**Finding the biaxial strain in the (10-10) plane that gives Ti3Ta3Al2C4 (P3m1) a chosen density**

Here we search for one setting. What biaxial strain in the (10-10) plane brings the density of Ti3Ta3Al2C4 (P3m1) to 8.46 g/cm³? We accept any result within 0.01 g/cm³. The runs use SIESTA with PBEsol. We can only run the calculation at a fixed set of settings. These are -1, -0.5, 0, +0.5 and +1 %.

Our starting point is -1 %. There the value is 8.71 g/cm³.

So far the value is too high. Since stretching a crystal usually lowers its density, the search moves to 0 %. That run gives 8.59 g/cm³.

Draw a straight line through the last two runs. It reaches the target at about +1.08 %. The nearest available setting is +1 %. It gives 8.46 g/cm³.

This is within the tolerance, and the search ends. In total we made three runs.

All runs are collected in the following table. They appear in the order in which they were done.

<table>
<tr><th>strain (%)</th><th>density (g/cm³)</th></tr>
<tr><td>-1</td><td>8.71</td></tr>
<tr><td>0</td><td>8.59</td></tr>
<tr><td>1</td><td>8.46</td></tr>
</table>